Control of the volume per atom of AgBr (rock salt) through the share of Ag replaced by K

We sought the share of Ag replaced by K at which the volume per atom of AgBr (rock salt) reaches 25.4 Å³, within 0.6 Å³. The volume per atom was calculated with PBEsol in Quantum ESPRESSO. Only 0, 25, 50, 75 and 100 % are available as settings for the runs.

We started at 0 %. This gives 22.8 Å³. The result of the first run was too low. That run used a setting at the end of the range, so only one side was left to search. With 25 %, the value was 25.1 Å³. The search stops here, since the result matches 25.4 Å³ within the tolerance.